Adjusting pressure to obtain a given lattice parameter a for Co3MoSi3Ge (R3)

At which pressure does the lattice parameter a of Co3MoSi3Ge (R3) come to 6.365 Å, within 0.004 Å? I settle this with PBEsol calculations in Quantum ESPRESSO 7.5. The protocol allows runs at 0, 2, 4 and 6 GPa and at no other settings.

My first calculation is at 0 GPa, with a result of 6.396 Å.

So far the value is too high. It is known that pressure usually shortens the lattice parameters. I therefore choose 4 GPa as the next setting and obtain 6.353 Å.

Drawing a straight line through the last two runs puts the target at roughly 2.9 GPa. I take 2 GPa, the nearest available, and get 6.374 Å.

Result of the search: no setting qualifies. The target of 6.365 Å sits between the values from 2 GPa and 4 GPa, two neighbouring settings, and both miss the tolerance. The best I have is 2 GPa, at 6.374 Å. A straight line through both results crosses 6.365 Å at about 2.9 GPa.

The table below lists all runs described above, in the order in which I made them.

| pressure (GPa) | a (Å) |
|---|---|
| 0 | 6.396 |
| 4 | 6.353 |
| 2 | 6.374 |